Finding a crystal among crystals of two elements that has the wanted maximum zone-centre phonon frequency without LO shift

We looked for a crystal with a maximum zone-centre phonon frequency without LO shift of 123.8 cm⁻¹, give or take 10.0 cm⁻¹, among 12 crystals of two elements. Candidates were calculated one by one with MACE-MPA-0 in MACE 0.3.16.

We already have the mean atomic mass for all candidates, as shown here:

<table>
<tr><th>candidate</th><th>structure</th><th>mean atomic mass (u)</th></tr>
<tr><td>CdTe</td><td>wurtzite</td><td>120.0</td></tr>
<tr><td>SmGd</td><td>NiAs type</td><td>153.8</td></tr>
<tr><td>NaH</td><td>rock salt</td><td>12.0</td></tr>
<tr><td>VPt</td><td>Pmma</td><td>123.0</td></tr>
<tr><td>MgRu2</td><td>cubic Laves</td><td>75.5</td></tr>
<tr><td>CuH</td><td>wurtzite</td><td>32.3</td></tr>
<tr><td>PbSe</td><td>zinc blende</td><td>143.1</td></tr>
<tr><td>CoCu</td><td>I4_1/amd</td><td>61.2</td></tr>
<tr><td>Li9Si4</td><td>P6_3/mmc</td><td>13.4</td></tr>
<tr><td>Al4Rh</td><td>I4/m</td><td>42.2</td></tr>
<tr><td>CoPd5</td><td>C2/m</td><td>98.5</td></tr>
<tr><td>Cu3Ir</td><td>Cmmm</td><td>95.7</td></tr>
</table>

Among crystals of two elements, a higher mean atomic mass has mostly gone with a lower maximum zone-centre phonon frequency without LO shift in earlier results, and the search uses that as a guide.

The first candidate is CuH, with a maximum zone-centre phonon frequency without LO shift of 1118.5 cm⁻¹.

Too high. We move to a higher mean atomic mass and try PbSe (143.1 u), which gives 121.7 cm⁻¹.

That matches the target of 123.8 cm⁻¹, so the search ends here.